**Finding the biaxial strain in the (100) plane at which Sr2HfNbO6 (I4/m) reaches a given mean nearest-neighbour distance**

For Sr2HfNbO6 (I4/m), the mean nearest-neighbour distance depends on the biaxial strain in the (100) plane. Using r2SCAN in VASP, we search for the biaxial strain in the (100) plane that gives 2.129 Å, within 0.001 Å. Consider only -2.25, -1.5, -0.75 and 0 %, since runs at any other setting are not possible here.

Start with 0 %. The result is 2.156 Å. The value so far is too high. Since stretching a crystal usually moves its atoms apart, the next setting is -0.75 %. It gives 2.147 Å. Drawing a straight line through the last two results puts the target near -2.25 %. The closest setting available is -2.25 %. It gives 2.130 Å. The result is within the tolerance of the target value, so no further run is needed. The search took three runs.

The runs described above are listed below in the order in which they were made.

| strain (%) | mean nearest-neighbour distance (Å) |
|---|---|
| 0 | 2.156 |
| -0.75 | 2.147 |
| -2.25 | 2.130 |